### Which of the films that contain zinc has the surface energy we want

The question is which of 14 films that contain zinc has a surface energy of 1.05 J/m², within 0.06 J/m². I calculated the surface energy for one candidate at a time, with r2SCAN+D3(BJ)-ATM in the unnamed plane-wave code.

Here is the mean nearest-neighbour distance of each candidate, taken from earlier calculations.

<table>
<tr><th>candidate</th><th>crystal structure</th><th>film</th><th>mean nearest-neighbour distance (Å)</th></tr>
<tr><td>Mg3Zn2O5(110)</td><td>I4/mmm</td><td>4.2 Å</td><td>2.10</td></tr>
<tr><td>ZnAlPS(11-20)</td><td>R3m</td><td>17.2 Å</td><td>2.30</td></tr>
<tr><td>MgZn2O3(11-20)</td><td>P3m1</td><td>8.2 Å</td><td>1.91</td></tr>
<tr><td>BaZnF4(010)</td><td>Cmc2_1</td><td>14.6 Å</td><td>2.10</td></tr>
<tr><td>SrCaZn4P4(010)</td><td>C2/m</td><td>8.0 Å</td><td>2.48</td></tr>
<tr><td>MgZnO2(11-20)</td><td>R-3m</td><td>6.0 Å</td><td>1.99</td></tr>
<tr><td>ZnAlNO(100)</td><td>Pca2_1</td><td>11.0 Å</td><td>1.83</td></tr>
<tr><td>Sr2ZnAsP(110)</td><td>Cmc2_1</td><td>12.2 Å</td><td>2.63</td></tr>
<tr><td>ZnHg2TeS2(100)</td><td>Imm2</td><td>8.6 Å</td><td>2.40</td></tr>
<tr><td>Mg2ZnCd2S5(100)</td><td>Imm2</td><td>4.0 Å</td><td>2.35</td></tr>
<tr><td>ZrZnAgC2(100)</td><td>I-4m2</td><td>6.1 Å</td><td>2.02</td></tr>
<tr><td>Mg4Zn3O7(100)</td><td>C2/m</td><td>9.5 Å</td><td>2.03</td></tr>
<tr><td>TiZnO3(10-11)</td><td>R-3</td><td>16.7 Å</td><td>1.88</td></tr>
<tr><td>Sr2ZnCu2S2O2(100)</td><td>I4/mmm</td><td>7.9 Å</td><td>2.23</td></tr>
</table>

Earlier results for films that contain zinc show that those with a larger mean nearest-neighbour distance mostly have a lower surface energy. I used that to choose among the candidates.

ZnAlPS(11-20) came first. Its surface energy is 0.91 J/m².

This falls short. Sr2ZnCu2S2O2(100) has a smaller mean nearest-neighbour distance, 2.23 Å, so I tried it next. It gives 1.02 J/m².

So this is the crystal that meets 1.05 J/m².